To find the pressure at which the volume per atom of Al2PN (P3m1) is 13.66 Å³, within 0.08 Å³, I ran a series of calculations with PET-OMat-S in UPET. I should add that I can only run the calculations at 0, 5, 10 and 15 GPa and at nothing in between.

The first setting was 0 GPa, with a result of 15.25 Å³.

The value so far was too high, and since pressure lowers the volume per atom, the next setting had to lie on the side that corrects this. I chose 10 GPa, which gave 14.07 Å³.

A straight line through the last two runs reaches the target at about 13.5 GPa, and the nearest setting available is 15 GPa, which gave 13.61 Å³.

Since this lies within the tolerance, the search was complete after three runs.